The question is which biaxial strain in the (0001) plane gives ZrTiN2 (P-6m2) a volume per atom of 10.605 Å³, with a tolerance of 0.030 Å³. Runs with PET-MAD-S 1.6 in UPET 0.3.1 settle it. We can run the calculation only at -1.5, -0.75, 0, +0.75 and +1.5 %.

At 0 %, the starting point, the calculation yields 10.788 Å³. So far the value is too high. Given that stretching a crystal usually gives it more volume, the search turns to −0.75 %, where the calculation yields 10.657 Å³. Still short of the target after a step in the right direction, we go on to −1.5 % and obtain 10.520 Å³. Between the neighbouring settings −1.5 % and −0.75 % the result passes the target of 10.605 Å³, but neither of them lands within the tolerance. The nearest result belongs to −0.75 % and equals 10.657 Å³. A straight line through both results meets the target at roughly −1.03 %.

The table that follows records each of these runs, arranged in the order in which they took place.

| strain (%) | volume per atom (Å³) |
|---|---|
| 0 | 10.788 |
| −0.75 | 10.657 |
| −1.5 | 10.520 |